**Formation energy across crystals of space group C2/m and choice of a crystal with the wanted value**

Here the question is which of 12 crystals of space group C2/m reaches a formation energy of -0.5103 eV/atom within 0.0800 eV/atom, answered by calculating one candidate at a time with r2SCAN+rVV10 in the unnamed code. Earlier calculations provide the mean nearest-neighbour distance of each candidate, as given in the table below.

| candidate | mean nearest-neighbour distance (Å) |
|---|---|
| Bi4Sb2Te8S | 3.0280 |
| Sc4GaN5 | 2.2012 |
| Ti3TaMn4 | 2.5589 |
| Sc6InN7 | 2.2270 |
| Sc4BN5 | 2.0737 |
| PtSnSe2S2 | 2.4773 |
| Ca3MgCl8 | 2.6066 |
| Ta8Nb2B5 | 2.2422 |
| Sc4InN5 | 2.2217 |
| Sc4AlN5 | 2.1727 |
| MnRu5Sn6 | 2.6748 |
| Ti2MoSe6 | 2.5296 |

For crystals of space group C2/m, earlier results indicate that the formation energy is mostly higher where the mean nearest-neighbour distance is larger. This relation was used to choose candidates.

To begin, Bi4Sb2Te8S is taken, giving a formation energy of -0.2422 eV/atom.

The value lies above the target. The search therefore moves to MnRu5Sn6, whose mean nearest-neighbour distance of 2.6748 Å is smaller, and obtains -0.1076 eV/atom.

With MnRu5Sn6, the result departs from the target instead of approaching it, so the mean nearest-neighbour distance cannot be the only factor. As the value is above the target, Ti3TaMn4 is chosen next for its smaller mean nearest-neighbour distance of 2.5589 Å, and it gives -0.1304 eV/atom.

Too high. A crystal with a smaller mean nearest-neighbour distance is chosen, PtSnSe2S2 (2.4773 Å), and gives -0.4809 eV/atom.

Hence this crystal is the one being looked for, and no further candidates need to be examined.